Out of 10 crystals that contain aluminium we seek one whose Young's modulus is 158 GPa to within 7 GPa, computing the Young's modulus for one candidate at a time with PBEsol in VASP 6.6.1.

The volume per atom of each candidate is known from earlier calculations and is listed in the table below.

| candidate | volume per atom (Å³) |
|---|---|
| ScAlO3 (R3m) | 10.36 |
| MgTiAl2N4 (P-6m2) | 10.81 |
| Sc2AlN3 (C2/c) | 10.33 |
| LiAl2Pd (Heusler) | 13.82 |
| Sc2AlNi3 (P-3m1) | 14.03 |
| Al2GaInSbAsP2 (Cm) | 24.13 |
| Al4As3P (P-43m) | 22.27 |
| ScAlGa2N4 (Pm) | 11.82 |
| Li4Al4SiGe3 (P-43m) | 17.46 |
| ZnAl3Rh4 (Im-3m) | 13.11 |

Among crystals that contain aluminium, a larger volume per atom has mostly gone together with a lower Young's modulus in earlier results. The search uses this as a guide.

ScAlGa2N4 is calculated first, and its Young's modulus is 204 GPa. The result lies above the target, which points to a larger volume per atom. The next candidate is Sc2AlNi3, with 14.03 Å³, and it gives 142 GPa. From the last two points, a straight line suggests a volume per atom of about 13.46 Å³. Among those left, ZnAl3Rh4 is closest at 13.11 Å³. Its result is 288 GPa. Assuming a linear relation through the last two results, the target corresponds to a volume per atom of about 13.93 Å³. The remaining candidate closest to this is LiAl2Pd, with a volume per atom of 13.82 Å³, and it yields 157 GPa. LiAl2Pd is the crystal sought, with a value of 157 GPa against a target of 158 GPa, found after four runs.